The aim is to find the biaxial strain in the (110) plane that gives MnFeNi9Pt (P4mm) a maximum atomic spin moment of 3.37 μB, within 0.01 μB. This is worked out with a series of calculations using PBE in VASP 6.6.1. Results can be obtained for -2, -1, 0, +1 and +2 % and nothing in between.

To begin with, a run at +1 % gives 3.40 μB. The value is above the target, and it is not yet clear which way the setting should change. At 0 % the result is 3.37 μB. That is close enough, and the search ends.